Among 8 crystals of space group Immm, the one with a density of 5.453 g/cm³, within 0.100 g/cm³, is sought. The density is calculated with PBEsol in SIESTA for one candidate at a time. The mean atomic mass of each candidate is already known and is listed in the following table.

| candidate | mean atomic mass (u) |
|---|---|
| Y2AlN3 | 41 |
| Li2AgCl3 | 38 |
| Rb2PtS2 | 86 |
| HfTi2C3 | 52 |
| Rb2PtTe2 | 124 |
| Zr2Ti2NbN5 | 44 |
| Pb3Te2Se | 159 |
| Rb2PtSe2 | 105 |

For crystals of space group Immm, it is known from earlier results that a higher mean atomic mass is mostly accompanied by a higher density. This trend is used to select the next candidate.

The calculation of Li2AgCl3 is carried out first and gives 3.460 g/cm³.

A higher mean atomic mass is sought in the next candidate because the last result lies below the target. This leads to Rb2PtS2, with 86 u, which gives 5.643 g/cm³.

The last result exceeds the target. A candidate with a lower mean atomic mass is therefore calculated: HfTi2C3 (52 u), which yields 7.964 g/cm³.

The calculation of HfTi2C3 does not follow the rule of thumb, as the result moved away from the target. Other factors besides the mean atomic mass are thus involved, and the search continues. A lower mean atomic mass is sought in the next candidate because the last result lies above the target. This leads to Y2AlN3, with 41 u, which gives 5.416 g/cm³.

The target is thereby met within the tolerance, and this crystal is taken as the one looked for.